# Tuning the mean nearest-neighbour distance of InN (wurtzite) through the biaxial strain in the (0001) plane

We want the biaxial strain in the (0001) plane at which InN (wurtzite) has a mean nearest-neighbour distance of 2.169 Å, give or take 0.001 Å. To find it we run PET-OMAD-S calculations with UPET. What we have to work with is a fixed set of settings, namely -0.75, 0, +0.75 and +1.5 %.

First we try 0 %. That gives 2.159 Å. What we have so far is too low. Physics helps here: stretching a crystal usually moves its atoms apart. Following that, the next setting is +1.5 %, and it gives 2.174 Å. The linear estimate from the last two runs is about +1.00 %. We take +0.75 %, as close as we can get, which gives 2.167 Å. The target of 2.169 Å lies between the results for the neighbouring settings +0.75 % and +1.5 %, and since there is nothing available between them and neither result is within the tolerance, no setting meets the target. The closest is +0.75 %, with 2.167 Å. A straight line between the two would hit the target at about +0.96 %.